How the pressure sets the density of PdAsSe (Immm)

The question is simple: for which pressure does the density of PdAsSe (Immm) come to 8.408 g/cm³, within a margin of 0.060 g/cm³? Calculations with PBE+D3(BJ) in VASP supply the answer. The calculations can only be run at a fixed set of settings, however: 0, 5, 10 and 20 GPa.

A first calculation at 0 GPa comes out at 8.043 g/cm³. At this point the value is too low. It is well established that pressure raises the density, so 5 GPa is the sensible next step. It gives 8.403 g/cm³. Close enough to the target of 8.408 g/cm³, that result ends the search.